Adjusting pressure to obtain a given electron–phonon coupling constant for InTe (rock salt)

The question taken up next concerns InTe (rock salt): which pressure gives it an electron–phonon coupling constant of 0.66, to within 0.02? It is settled by calculations with r2SCAN in the unnamed plane-wave code. Calculations are available at 0, 2, 4, 6 and 8 GPa and at no other settings.

The first run, at 8 GPa, gives 0.47. Since the first run sat at a limit of the range and undershot, the remaining candidates all lie on one side. Of these, 4 GPa comes next, with a result of 0.57. According to a straight line through the two most recent results, the target lies at about 0.4 GPa. Since the nearest setting available is 0 GPa, the next run is made there and gives 0.80. A straight line through the last two runs reaches the target at about 2.4 GPa. The nearest available setting is 2 GPa, which gives 0.66. This lies within the tolerance of the target, and the search ends after four runs.